Screening of crystals of space group P3m1 for a target minimum optical phonon frequency

Calculations with PBEsol in VASP are made, candidate by candidate, to find which of 14 crystals of space group P3m1 reaches a minimum optical phonon frequency of 79.35 cm⁻¹ within 4.00 cm⁻¹. The table below lists the mean nearest-neighbour distance of each candidate, taken from earlier calculations.

| candidate | mean nearest-neighbour distance (Å) |
|---|---|
| HfNbMo2N4 | 2.156 |
| MgCd3Te2Se2 | 2.690 |
| ZrNbCN | 2.238 |
| Be5CdSe6 | 2.252 |
| LuCuHgAs2 | 2.597 |
| MgBeSe2 | 2.312 |
| ZnHg2Te3 | 2.726 |
| ScAuSe2 | 2.587 |
| Si7C | 2.179 |
| Si3GeC2 | 1.971 |
| AlWPC | 2.103 |
| ScAlP2 | 2.412 |
| AlSb2P2N | 2.340 |
| NbGe2B | 2.291 |

Earlier results for crystals of space group P3m1 show that those with a larger mean nearest-neighbour distance mostly have a lower minimum optical phonon frequency. For crystals of space group P3m1, this is used to guide the choice. The first candidate is Be5CdSe6, with a calculated minimum optical phonon frequency of 33.41 cm⁻¹. As the last value lies below the target, Si3GeC2, with a smaller mean nearest-neighbour distance of 1.971 Å, follows. It yields 85.72 cm⁻¹. With the result too high, AlWPC is calculated next, as its mean nearest-neighbour distance of 2.103 Å is larger. The value obtained is 116.69 cm⁻¹. The value obtained for AlWPC moved in the wrong direction, so the mean nearest-neighbour distance alone does not decide the outcome. Further candidates are calculated. As the last value lies above the target, Si7C, with a larger mean nearest-neighbour distance of 2.179 Å, follows. It yields 77.80 cm⁻¹. This result is close enough to 79.35 cm⁻¹, and the crystal is taken as the one sought. In total, four runs were made.